## The hunt through crystals of space group P-4m2 that contain sulfur for a given linear thermal expansion coefficient at 300 K

The search covers 11 crystals of space group P-4m2 that contain sulfur, looking for one with a linear thermal expansion coefficient at 300 K of 4.6 ×10⁻⁶/K, within 0.2 ×10⁻⁶/K. Each candidate is calculated separately with PET-OMAD-S in UPET.

Each candidate's shear modulus has been calculated before. The values are as follows.

```
candidate  shear modulus (GPa)
ZnCd3S4                  19.95
ZnBeS2                   45.75
Zn4Se3S                  29.66
MgZnS2                   23.00
ZnCd2HgS4                19.62
Cd3HgS4                  16.14
Hf2SiGeS2                80.44
Be2SeS                   56.66
Zn2SeS                   30.65
Zn2SO                    35.70
MgHgS2                   15.99
```

A pattern from earlier results for crystals of space group P-4m2 that contain sulfur helps here: those whose shear modulus is higher mostly have a linear thermal expansion coefficient at 300 K that is larger.

The first candidate is Zn2SO, with a linear thermal expansion coefficient at 300 K of 5.4 ×10⁻⁶/K. That is too high, so the next candidate should have a lower shear modulus: Zn4Se3S, at 29.66 GPa. It gives 7.3 ×10⁻⁶/K. With Zn4Se3S, the result drifts away from the target instead of toward it, so factors besides shear modulus play a part. The search moves on. Since the result is too high, the search turns to MgHgS2, whose shear modulus is lower at 15.99 GPa. Its result is 2.9 ×10⁻⁶/K. A straight-line estimate from the last two runs calls for a shear modulus of around 21.27 GPa. Next comes ZnCd3S4, the nearest remaining candidate at 19.95 GPa, which gives 5.0 ×10⁻⁶/K. If the last two results are joined by a straight line, the target falls at a shear modulus of roughly 19.20 GPa. Of the remaining crystals, ZnCd2HgS4 (19.62 GPa) is nearest, and it yields 4.5 ×10⁻⁶/K. The value lies within the tolerance, which makes this crystal the answer to the search.